An effective hole mass of 1.60 mₑ, within 0.06 mₑ, is sought among 11 crystals of three elements. For this purpose, the candidates are calculated individually with CP2K at the LDA level. The candidates are listed below together with their minimum direct gap, taken from earlier calculations.

| candidate | minimum direct gap (eV) |
|---|---|
| Si3SnO8 (P3m1) | 3.6 |
| Na3BS3 (C2/c) | 2.5 |
| BiSCl (Pnma) | 1.7 |
| Si4Ge5Sn (I-4) | 1.2 |
| Zn8SeS7 (P3m1) | 1.5 |
| GaIn2P3 (Cm) | 0.6 |
| HgPbS2 (P3m1) | 0.8 |
| GaIn2Se3 (C2/m) | 1.0 |
| Al2InSb3 (P3m1) | 0.8 |
| Sc2Ge2Se5 (P-3m1) | 0.7 |
| Sc5InN6 (C2/m) | 1.4 |

Among crystals of three elements, earlier results indicate that the effective hole mass is mostly larger where the minimum direct gap is larger. This trend was used in selecting candidates. The calculation for Si3SnO8, chosen as the first candidate, gives 1.86 mₑ. With the result above the target, Na3BS3 is selected next for its smaller minimum direct gap of 2.5 eV. This yields 1.63 mₑ. This crystal is thus the one sought, and no further candidates were calculated. In total, two runs were made.